### Searching crystals of three elements for a target effective hole mass

Among 9 crystals of three elements, we seek one with an effective hole mass of 0.31 mₑ, allowing a deviation of 0.02 mₑ. Each candidate is calculated separately with RPBE+D3, using GPAW. The crystal structures used here had already been relaxed with PBE before these calculations were run. The table below shows the band gap of every candidate, as known from earlier calculations.

```
candidate  structure  band gap (eV)
AlIn5P6         P3m1           0.84
Al5GaN6         P31m           3.67
Al2AsP            Cm           1.48
MgZnSe2         P3m1           1.72
AlGa2N3       P6_3mc           2.45
AlGa2P3       P6_3mc           1.54
AlGa2As3      P6_3mc           0.66
AlGa3O6           Cm           2.53
GeSnN2          Ima2           0.81
```

Since earlier results for crystals of three elements show that those with a larger band gap mostly also have a larger effective hole mass, the band gap served as a guide in choosing the next candidate. The search begins with MgZnSe2, and the calculation gives 0.38 mₑ. Being above the target, this calls for a smaller band gap. The next candidate is therefore AlGa2P3, whose band gap of 1.54 eV leads to 0.30 mₑ. At 0.30 mₑ, the result for AlGa2P3 is close enough to 0.31 mₑ, and the search stops after two runs.